Calculations with PBEsol+D3 in GPAW 26.7.0 are run on 8 crystals that contain magnesium in turn. The aim is a band gap of 1.25 eV. The tolerance is 0.09 eV. PBEsol was used for an earlier relaxation of the crystal structures. The following table lists the mean atomic mass of the candidates, which is already known.

| candidate | structure | mean atomic mass (u) |
|---|---|---|
| MgZn2Te3 | P3m1 | 89.64 |
| MgHg3Te3Se | P4/mmm | 135.98 |
| MgZnCdO3 | C2/m | 41.68 |
| MgF2 | P6_222 | 20.77 |
| MgZn2S3 | P3m1 | 41.87 |
| MgZn2Se3 | P3m1 | 65.33 |
| MgZn2O3 | P3m1 | 33.84 |
| MgAg | CsCl type | 66.09 |

The choice of candidates is guided by earlier results for crystals that contain magnesium. In these, the band gap is mostly smaller when the mean atomic mass is higher.

1. MgHg3Te3Se is calculated first. It gives 0.00 eV.
2. The value falls short of the target. A crystal with a lower mean atomic mass is chosen next: MgZn2Te3, at 89.64 u. It gives 1.31 eV.

The sought crystal has been found. No further candidates are checked.